Candidates from films with (010) faces that contain germanium for a given surface energy

Question: which of 10 films with (010) faces that contain germanium has a surface energy of 0.90 J/m², within 0.05 J/m²? The surface energy is calculated for one candidate at a time, with PBE in VASP. From previous calculations, the mean nearest-neighbour distance of each candidate is listed below.

| candidate | crystal structure | film | mean nearest-neighbour distance (Å) |
|---|---|---|---|
| NiGe(010) | Pnma | 6.9 Å | 2.3481 |
| GeO2(010) | Pbcn | 13.5 Å | 1.8636 |
| Ce2Al2SiGe(010) | Imm2 | 4.2 Å | 2.6507 |
| HfTiGe2(010) | Amm2 | 5.8 Å | 2.6791 |
| YTlGe(010) | Cmcm | 10.3 Å | 2.9503 |
| CoNiGe2(010) | Pmc2_1 | 11.9 Å | 2.3315 |
| CuAgGeSe3(010) | Cm | 6.2 Å | 2.4047 |
| NiPdSiGe(010) | Pmn2_1 | 5.7 Å | 2.3775 |
| Ge2Sn2Te3Se(010) | Cm | 8.6 Å | 2.7756 |
| Ge2N2O(010) | Cmc2_1 | 11.7 Å | 1.7902 |

Earlier results for films with (010) faces that contain germanium show that those with a larger mean nearest-neighbour distance mostly have a lower surface energy. This guides the choice.

Starting with NiGe(010), the surface energy comes out at 1.40 J/m². The result is above target. Next comes HfTiGe2(010), whose mean nearest-neighbour distance is larger at 2.6791 Å, and it gives 1.56 J/m². HfTiGe2(010) does not fit the trend and moves the value away from the target. The mean nearest-neighbour distance cannot be the whole story. To bring the value down, YTlGe(010) is chosen (mean nearest-neighbour distance 2.9503 Å, larger). Result: 0.87 J/m². That matches. Search done after three runs.